## Which pressure gives AlBiO3 (Pmm2) the wanted density

I want the pressure at which AlBiO3 (Pmm2) has a density of 7.46 g/cm³, to within 0.05 g/cm³. To find it, I run MACE-MPA-0 calculations in MACE. I can only carry out calculations at 0, 3, 6 and 12 GPa and at no other setting.

A first run at 0 GPa yields 7.31 g/cm³. With the value too low, I use the fact that pressure raises the density and pick 6 GPa next. This gives 7.74 g/cm³. I draw a straight line through the last two results. It meets the target near 2.1 GPa, so I run at 3 GPa, the closest setting, and get 7.54 g/cm³. Between the neighbouring settings 0 GPa and 3 GPa the result passes the target of 7.46 g/cm³, but neither comes close enough. The nearest is 3 GPa at 7.54 g/cm³. Interpolating linearly, I estimate the target would be reached at about 2.0 GPa.